Finding the share of In replaced by Ga that gives InP (zinc blende) a chosen volume per atom

This section looks for the share of In replaced by Ga at which the volume per atom of InP (zinc blende) comes to 20.5 Å³ (to within 0.3 Å³). The calculations use r2SCAN in the unnamed plane-wave code. A run may be requested at 0, 25, 50, 75 and 100 %, but not at any other setting.

At 25 %, the starting point, the result is 24.3 Å³. That is too high, and one run does not show which way to go, so a second run is made at 75 %. It gives 21.6 Å³. From the last two runs, a linear estimate places the target near 95 %. The run at 100 %, the nearest available, yields 20.3 Å³. That is close enough to the target to count, and the search ends here.